The question was which of 13 crystals of space group P6_3/mmc had an elastic constant C13 of 31.80 GPa, within 6.00 GPa. We calculated the elastic constant C13 one candidate at a time, with MACE-MPA-0 in MACE 0.3.16. The table below gave the mean nearest-neighbour distance for every candidate, taken from earlier calculations.

| candidate | mean nearest-neighbour distance (Å) |
|---|---|
| Si | 2.368 |
| V3AlC2 | 2.132 |
| Hf4AlN3 | 2.332 |
| CaInAs | 3.092 |
| Mn2W | 2.462 |
| BaAl2P2 | 2.612 |
| NbNi3 | 2.544 |
| Zr2VN | 2.423 |
| Nb2RuC | 2.341 |
| Nb4Al3C6 | 2.108 |
| MnFeSi | 2.358 |
| WB2 | 1.937 |
| BaAuBi | 3.145 |

For crystals of space group P6_3/mmc, earlier results suggested that when the mean nearest-neighbour distance was larger, the elastic constant C13 was mostly lower. That steered the choice.

The first candidate was MnFeSi, and its elastic constant C13 came out as 44.72 GPa.

To bring the value down, the next pick had a larger mean nearest-neighbour distance. It was Zr2VN, whose mean nearest-neighbour distance was 2.423 Å, and the result was 71.73 GPa.

Zr2VN broke the rule of thumb and moved away from the target, so more than mean nearest-neighbour distance was at play. The search went on. Since the result was above the target, we moved to a larger mean nearest-neighbour distance and took BaAl2P2 (2.612 Å), which gave 42.48 GPa.

That was too high, so the next crystal had a larger mean nearest-neighbour distance. It was CaInAs, with 3.092 Å, and it gave 26.35 GPa.

That matched the target of 31.80 GPa, and the search ended after four runs.